We seek the strain along [110] under uniaxial stress at which AlN (rock salt) has a mean nearest-neighbour distance of 1.985 Å, within 0.002 Å. The answer comes from SCAN+rVV10 calculations in VASP 6.6.1. Only the settings -3, -2, -1 and 0 % are available for runs.

First, a run at 0 %. It gives 2.012 Å. The current result is too high. Because stretching a crystal usually moves its atoms apart, the search turned to -1 %, which gave 2.001 Å. Drawing a straight line through the last two results gives about -2.5 %. The run at -2 %, the nearest setting, yields 1.990 Å. The last step went the right way but not far enough. So the next run is at -3 %, further on. It gives 1.979 Å. Between the neighbouring settings -3 % and -2 %, the result passes the target of 1.985 Å. Neither result is within the tolerance. The closest value is 1.990 Å, from -2 %. A straight line between the two points meets the target at about -2.5 %.